Which of 12 crystals of four elements has a maximum zone-centre phonon frequency without LO shift of 544.8 cm⁻¹, within 20.0 cm⁻¹? The maximum zone-centre phonon frequency without LO shift is calculated with PET-MAD-S 1.6 in UPET, one candidate at a time. Earlier calculations give the mean nearest-neighbour distance for every candidate, as listed below.

```
candidate           mean nearest-neighbour distance (Å)
AlGaBSb3 (P3m1)                                   2.469
VWCN (P3m1)                                       2.090
Ca3Ag3AsP2 (P-6)                                  2.779
AlInBSb3 (Cm)                                     2.449
Ti2NbVSi8 (C222)                                  2.504
Sr2CdSe2F2 (P-4m2)                                2.567
AlCd2AuSe4 (I-42m)                                2.492
Cs2CdPbCl6 (Fm-3m)                                2.890
Zr4HfTi3Si8 (Pm)                                  2.537
Al3Ga2SbAs4 (R3m)                                 2.473
Zr2TaNbN4 (P-6m2)                                 2.230
Mg2Zn2Te3Se (Pmm2)                                2.605
```

Earlier results for crystals of four elements show that those with a larger mean nearest-neighbour distance mostly have a lower maximum zone-centre phonon frequency without LO shift. This trend guided the choice of candidates. The first candidate is Zr4HfTi3Si8, with a maximum zone-centre phonon frequency without LO shift of 419.2 cm⁻¹. Too low, so the search moves to a smaller mean nearest-neighbour distance. AlInBSb3, with 2.449 Å, gives 530.8 cm⁻¹. The search ends with this crystal, which meets the target of 544.8 cm⁻¹ after two runs.